### Search among crystals of three elements for a given mean nearest-neighbour distance

Among 11 crystals of three elements, which one reaches a mean nearest-neighbour distance of 2.82 Å within 0.03 Å? TM calculations in VASP 6.6.1 test one candidate at a time. For each candidate, the mean atomic mass is already available:

| candidate | mean atomic mass (u) |
|---|---|
| MgTiN2 (R-3m) | 25.0 |
| Zn3CdO4 (P-4m2) | 46.6 |
| Cu3AsSe4 (P-43m) | 72.7 |
| AuPd2Sn (P4/mmm) | 132.1 |
| Zn3PbTe4 (P-43m) | 114.2 |
| BaZrO3 (cubic perovskite) | 55.3 |
| Ca2VO4 (I4/mmm) | 27.9 |
| SrZnSi (P6_3/mmc) | 60.4 |
| SrReF6 (R-3m) | 48.5 |
| TaNbN2 (Pmma) | 75.5 |
| CaReF6 (R-3m) | 42.5 |

The search is guided by a trend seen in earlier results for crystals of three elements: where the mean atomic mass is higher, the mean nearest-neighbour distance is mostly larger as well.

For the first candidate, Zn3PbTe4, the mean nearest-neighbour distance comes out as 2.72 Å.

This is too low, so the next candidate has a higher mean atomic mass: AuPd2Sn, at 132.1 u. It gives 2.83 Å.

The result lies within the tolerance, so this crystal is the one sought. The search took two runs.